# Finding a match for a given volume per atom in crystals of space group Cmmm

Task: find which of 9 crystals of space group Cmmm has a volume per atom of 18.611 Å³, within 0.600 Å³. The volume per atom is calculated for one candidate at a time, with PBEsol in the unnamed plane-wave code.

Candidates and their known mean atomic mass:

| candidate | mean atomic mass (u) |
|---|---|
| V5Au | 75.3 |
| Hf3VN4 | 80.3 |
| Ti2NbVN4 | 37.0 |
| HfTa | 179.7 |
| VSbO4 | 39.4 |
| VBiSe4 | 96.0 |
| In3Pb | 137.9 |
| AgMo | 101.9 |
| Bi4TeSO4 | 106.0 |

Earlier results on crystals of space group Cmmm are used here. In that group, the volume per atom is mostly larger where the mean atomic mass is higher.

VSbO4 is calculated first and gives 11.045 Å³. Below target. Next candidate: AgMo, whose mean atomic mass is higher at 101.9 u. Result: 15.750 Å³. By a straight line through the last two results, the target lies near 139.9 u in mean atomic mass. In3Pb is closest at 137.9 u. It gives 26.785 Å³. The last two results, on a straight line, point to a mean atomic mass of about 111.2 u. Bi4TeSO4 (106.0 u) is nearest and gives 18.726 Å³. That matches the target of 18.611 Å³. This is the crystal sought.